The question is which of 10 crystals that contain magnesium has an effective hole mass of 2.9 mₑ, within 0.1 mₑ. The effective hole mass is calculated with LDA in CP2K, one candidate at a time. The crystal structures were relaxed beforehand with r2SCAN, not with the method used for these values. From earlier calculations we already know the band gap of each candidate:

```
candidate      structure  band gap (eV)
CaMg2ZnCd2Se6         Cm            1.2
MgZnO2             P-3m1            1.8
MgCdO2            P4/nmm            0.6
Mg2Cd3Sn3O8           C2            0.8
Mg4Cd3O7            Imm2            1.1
MgZn3CdSe5          Imm2            1.0
Mg2Cd3Te5            R3m            0.9
MgZrTiO5            Amm2            2.9
MgZn5TeSe3S2          Pm            0.6
Mg5SeS4             Imm2            2.6
```

For crystals that contain magnesium, previous results suggest that the band gap and the effective hole mass tend to rise together. So a candidate with a larger band gap is likely to have a larger effective hole mass as well. The first candidate is CaMg2ZnCd2Se6, and its effective hole mass comes out at 0.4 mₑ. To bring the value up, the next candidate needs a larger band gap. That is Mg5SeS4, with 2.6 eV, which gives 0.8 mₑ. We are below the target, so I chose MgZrTiO5, which has a larger band gap (2.9 eV). The calculation gives 2.9 mₑ. So this crystal is the one, found after three runs.